## A search among crystals that contain germanium for a chosen band gap

The task is to identify, from 13 crystals that contain germanium, a crystal whose band gap equals 1.207 eV within 0.100 eV. I proceed candidate by candidate, calculating the band gap with GLLB-SC in GPAW 26.7.0. The geometries come from an earlier relaxation with PBE. I list here the mean atomic mass of the candidates, a quantity already available for all of them.

```json
[
  {"candidate": "MgHg3Ge2Se8 (C2)", "mean atomic mass (u)": 100},
  {"candidate": "HfSi4GeN8 (I-4)", "mean atomic mass (u)": 34},
  {"candidate": "SiGeTeS3 (P1)", "mean atomic mass (u)": 54},
  {"candidate": "Si2GeC3 (P6_3mc)", "mean atomic mass (u)": 27},
  {"candidate": "SiGe5N8 (F-43m)", "mean atomic mass (u)": 36},
  {"candidate": "SrGeO3 (R32)", "mean atomic mass (u)": 42},
  {"candidate": "SiGe2Sn (I-42d)", "mean atomic mass (u)": 73},
  {"candidate": "GeSnO3 (Amm2)", "mean atomic mass (u)": 48},
  {"candidate": "Si2Ge (I-4m2)", "mean atomic mass (u)": 43},
  {"candidate": "GeSnSb4Te8 (P1)", "mean atomic mass (u)": 121},
  {"candidate": "Si5Ge3 (P-43m)", "mean atomic mass (u)": 45},
  {"candidate": "GeSnN2 (Ima2)", "mean atomic mass (u)": 55},
  {"candidate": "Ge2N2O (Imm2)", "mean atomic mass (u)": 38}
]
```

In earlier results for crystals that contain germanium, the mean atomic mass and the band gap have mostly moved in opposite directions, a higher mean atomic mass going with a smaller band gap. I follow this trend in picking the next candidate.

The search starts with Ge2N2O. Its band gap is 4.195 eV. Too high. The next choice is therefore GeSnSb4Te8, with a higher mean atomic mass of 121 u. Its result is 0.366 eV. A linear estimate from the last two results places the target near a mean atomic mass of 103 u. The closest remaining candidate is MgHg3Ge2Se8 (100 u), which gives 1.180 eV. This crystal is the one sought, and three runs were enough to find it.